## Al4Sb3As (R3m): volume per atom against biaxial strain in the (0001) plane

Task: find the biaxial strain in the (0001) plane at which the volume per atom of Al4Sb3As (R3m) reaches 28.6 Å³, within 0.1 Å³. Calculations with PBE in CP2K 2026.2. Runs are available only at 0, +1, +2 and +3 %.

The first calculation, at +3 %, gives 30.0 Å³. Because stretching a crystal usually gives it more volume, a value that is too high calls for a step toward +2 %. Run at +2 %: 29.5 Å³. Estimate by straight line: +0.2 %. Next run at 0 %: 28.7 Å³. That meets the tolerance. No further runs needed.